Searching crystals that contain bismuth for a target mean nearest-neighbour distance

Among 13 crystals that contain bismuth, I look for a mean nearest-neighbour distance of 2.6265 Å within 0.0300 Å. Each candidate is calculated in turn with PET-MAD-S 1.6+D3(BJ) in UPET 0.3.1.

The following table lists the mean atomic mass of all candidates, which is known beforehand.

| candidate | structure | mean atomic mass (u) |
|---|---|---|
| BiSb3Te3Se3 | Pm | 119.4 |
| Bi3SbTe6 | Pm | 151.4 |
| BiCl | C2/m | 122.2 |
| Bi4Sb2Te9 | Cm | 148.5 |
| BiSBr | Pnma | 107.0 |
| CdBiClO2 | P2_1/m | 77.8 |
| KBiS2 | R-3m | 78.0 |
| ScAg2BiS4 | P2/m | 74.7 |
| CuBiSeCl2 | Cmcm | 84.5 |
| CaBiS2F | P4/nmm | 66.4 |
| Bi2TeSe2 | C2/m | 140.7 |
| Bi4AsTe4Cl | C2/m | 145.7 |
| Li2BiSbO6 | R3 | 44.1 |

Since earlier results for crystals that contain bismuth mostly pair a higher mean atomic mass with a larger mean nearest-neighbour distance, I use the mean atomic mass to pick which candidate to try.

For the first candidate, Bi4Sb2Te9, the calculation gives 3.0580 Å. Too high. A crystal with a lower mean atomic mass comes next, namely BiSBr at 107.0 u, which gives 2.7442 Å. Following a straight line through the last two results, the target should lie near a mean atomic mass of 91.4 u. The closest remaining candidate, CuBiSeCl2 at 84.5 u, gives 2.6186 Å. I therefore take this crystal as the one I was looking for, since its result meets the target within the tolerance. In total I made three runs.